To find out which biaxial strain in the (0001) plane gives Zr2AlC (P6_3/mmc) a density of 5.61 g/cm³, within 0.02 g/cm³, we carry out a series of PBEsol calculations in VASP 6.6.1. Calculations are available only at the following settings: -3, -2, -1 and 0 %.

At 0 %, the first run gives 5.40 g/cm³.
The value so far is too low. Since stretching a crystal usually lowers its density, the next setting to try is -2 %, which gives 5.56 g/cm³.
The last two runs, joined by a straight line, suggest about -2.6 %. We therefore try -3 %, the nearest available setting, which gives 5.64 g/cm³.
The search ends without a match. The target of 5.61 g/cm³ lies between the results for -3 % and -2 %, two neighbouring settings, yet neither is close enough. Of the two, -3 % comes nearest, with 5.64 g/cm³. Interpolating linearly between them places the target at roughly -2.6 %.